We want to find the biaxial strain in the (10-10) plane at which the density of SiGe (R-3m) reaches 3.484 g/cm³, within 0.007 g/cm³. To answer this, we run calculations with GFN1-xTB in tblite. We can only run the calculations at 0, +1, +2 and +3 %.

We begin with a run at 0 %, which gives 3.629 g/cm³. The current value is too high, and stretching a crystal usually lowers its density. The next setting is therefore +2 %. It returns 3.535 g/cm³.

We fit a straight line to the last two runs and find the target at roughly +3.1 %. Running at +3 %, the nearest available setting, gives 3.488 g/cm³. This meets the target of 3.484 g/cm³ within the tolerance, and the search finishes after three runs.